Screening crystals of four elements for a target effective electron mass

Which of 9 crystals of four elements has an effective electron mass of 0.50 mₑ, to within 0.01 mₑ? We calculate the effective electron mass for one candidate at a time, using EV93 in VASP 6.6.1. A separate method, HSE06, was used to relax the crystal structures before these calculations were run.

Earlier calculations provide the following values of the band gap for the candidates.

| candidate | structure | band gap (eV) |
|---|---|---|
| AlGaAg2S4 | P222_1 | 2.107 |
| ZnIn4As4S | R3m | 0.359 |
| Ca2SiGeO6 | Fm-3m | 2.536 |
| In2CdSiO6 | R-3 | 1.695 |
| Y2CdSiO6 | R-3 | 4.042 |
| AlGaAg2S4 | I-4 | 2.149 |
| ZnGa4As4S | R3m | 1.073 |
| Mg2InCuS4 | I-42m | 1.616 |
| Lu2CdSiO6 | R-3 | 3.610 |

A helpful pattern from earlier results on crystals of four elements is that a larger band gap usually comes with a larger effective electron mass. We follow it when choosing.

1. We start with Ca2SiGeO6, whose effective electron mass comes out as 0.30 mₑ.
2. The result is below the target, so the next candidate should have a larger band gap. We choose Y2CdSiO6, with 4.042 eV, and get 0.50 mₑ.

That falls within the tolerance, so the search among the crystals is complete.